For GaBi (zinc blende), the question is which biaxial strain in the (110) plane gives a maximum zone-centre phonon frequency without LO shift of 178.89 cm⁻¹ within 0.90 cm⁻¹. It is answered with RPBE calculations, run in SIESTA 5.4.2. Runs are possible at -3, -2, -1 and 0 %, and not at any setting in between.

At 0 %, the first run yields 162.07 cm⁻¹.

The search began at the edge of the available settings, where the result came out too low. This leaves one direction open, and the run with -1 % gives 170.09 cm⁻¹.

Drawing a straight line through the two latest points puts the target at roughly -2.1 %. At -2 %, the nearest available setting, the result is 178.85 cm⁻¹.

This meets the target of 178.89 cm⁻¹ within the tolerance, and no further runs are needed.